# A search for a given effective hole mass among crystals of three elements

We search 10 crystals of three elements for an effective hole mass of 0.19 mₑ, within 0.02 mₑ, using PBE+D3(BJ) calculations in GPAW with local orbitals, one candidate after another.

From earlier calculations, the minimum direct gap is already known for each candidate:

| candidate | minimum direct gap (eV) |
|---|---|
| LiAuI4 (P2_1/c) | 0.535 |
| SnSeS (P1) | 0.978 |
| Bi2TeSe2 (R-3m) | 0.555 |
| BiSbTe3 (Pmc2_1) | 0.380 |
| Ga3Te2Se (Cm) | 0.790 |
| SnSeS (P2_1/m) | 0.921 |
| GaInSe2 (R3m) | 0.301 |
| Sb2Te2S (R3m) | 0.508 |
| In2SeS (R3m) | 0.548 |
| GaInS2 (P3m1) | 0.922 |

Among crystals of three elements, earlier results show that a larger minimum direct gap mostly goes with a larger effective hole mass. We use this to choose the next candidate.

We start with LiAuI4. Its effective hole mass comes out as 1.19 mₑ.

Too high. A smaller minimum direct gap is needed, so GaInSe2 (0.301 eV) is next, giving 0.11 mₑ.

The last two results, joined by a straight line, point to a minimum direct gap of about 0.318 eV. Of those left, BiSbTe3 with 0.380 eV is nearest. It yields 0.19 mₑ.

Since the result lies within the tolerance, the search is over and this crystal is the one sought.